Locating a crystal with a given ionisation energy among films that contain phosphorus

We have 14 films that contain phosphorus and want one with an ionisation energy of 5.920 eV, give or take 0.030 eV. The ionisation energy is obtained from HSE06@PBE calculations in GPAW, for one candidate after another. The geometries used here come from an earlier relaxation with PBE.

Earlier calculations give the following values of band gap for the candidates.

```json
[
  {"candidate": "AlIn3P4(010)", "crystal structure": "Cm", "film": "10.3 Å", "band gap (eV)": 1.8},
  {"candidate": "Al2GaAs2P(010)", "crystal structure": "Imm2", "film": "12.0 Å", "band gap (eV)": 1.8},
  {"candidate": "AlGa2P3(11-20)", "crystal structure": "P3m1", "film": "3.9 Å", "band gap (eV)": 2.8},
  {"candidate": "Al2GaP3(010)", "crystal structure": "Cc", "film": "17.5 Å", "band gap (eV)": 1.9},
  {"candidate": "BP(10-10)", "crystal structure": "wurtzite", "film": "5.5 Å", "band gap (eV)": 1.7},
  {"candidate": "B3SbP2(11-20)", "crystal structure": "P3m1", "film": "8.5 Å", "band gap (eV)": 0.8},
  {"candidate": "Al4As3P(010)", "crystal structure": "Cm", "film": "10.0 Å", "band gap (eV)": 1.5},
  {"candidate": "AlIn2AsP2(100)", "crystal structure": "Imm2", "film": "6.2 Å", "band gap (eV)": 1.3},
  {"candidate": "ZnGeP2(110)", "crystal structure": "I-42d", "film": "5.8 Å", "band gap (eV)": 0.9},
  {"candidate": "Al2GaP2N(100)", "crystal structure": "I-4m2", "film": "7.3 Å", "band gap (eV)": 1.7},
  {"candidate": "Al4Ga6Sb5P5(11-20)", "crystal structure": "–", "film": "9 Å, P at the surface", "band gap (eV)": 1.0},
  {"candidate": "Al2AsP(11-20)", "crystal structure": "R3m", "film": "7.9 Å", "band gap (eV)": 2.0},
  {"candidate": "Al2SbP(11-20)", "crystal structure": "R3m", "film": "8.3 Å", "band gap (eV)": 1.5},
  {"candidate": "Al6Sb2AsP3(100)", "crystal structure": "C2", "film": "6.1 Å", "band gap (eV)": 1.0}
]
```

We choose with a rule drawn from earlier results for films that contain phosphorus: a larger band gap mostly means a higher ionisation energy.

Our first choice is Al2GaP3(010). Its ionisation energy is 6.049 eV.

That is too high, so next we take a crystal with a smaller band gap: BP(10-10), whose band gap is 1.7 eV. It gives 5.911 eV.

That matches 5.920 eV within the tolerance, so this crystal is the one sought, found after two runs.